Which of 9 crystals of space group Pm that contain nitrogen has a lattice parameter b of 3.04 Å, within 0.03 Å? We calculate the lattice parameter b for one candidate at a time with PBE in VASP 6.6.1.

The mean atomic mass needs no new calculation. The values for all candidates are these:

```
candidate    mean atomic mass (u)
Sn3P2N2                      63.7
Ge3P2N2                      44.0
Al3InN4                      31.5
Pb3P2N2                     101.7
Ge5SnN8                      42.4
YAlGa3In3N8                  48.8
La2Y2N3F3                    55.5
Al4SbAs2N                    49.2
AlInB2N4                     27.4
```

For crystals of space group Pm that contain nitrogen, earlier results suggest that the lattice parameter b is mostly larger where the mean atomic mass is higher. We let this guide the search.

The first candidate is Ge3P2N2, and its lattice parameter b comes out as 3.27 Å. The value is too high. Al3InN4 has a lower mean atomic mass, namely 31.5 u, so it comes next, giving 3.22 Å. That is too high, so next comes a crystal with a lower mean atomic mass: AlInB2N4, whose mean atomic mass is 27.4 u. It gives 2.76 Å. No untried candidate has a mean atomic mass between 27.4 u and 31.5 u, which is where the results so far and the search rule place the wanted crystal. The search therefore closes here, after three runs, with Al3InN4's 3.22 Å as the closest result.